Which biaxial strain in the (11-20) plane gives WO3 (P6/mmm) the mean nearest-neighbour distance we want

Take WO3 (P6/mmm). Which biaxial strain in the (11-20) plane gives it a mean nearest-neighbour distance of 1.885 Å, to within 0.002 Å? We'll find out by running r2SCAN in the unnamed plane-wave code. We can't pick any setting we like. We can run at -2.4, -1.2, 0, +1.2 and +2.4 %, and only there.

At -2.4 %, the result is 1.871 Å. That's our starting point.

Our value is too low. Because stretching a crystal usually moves its atoms apart, the next step is -1.2 %. It gives 1.885 Å. Target met. At -1.2 % the result is 1.885 Å, after two runs in total.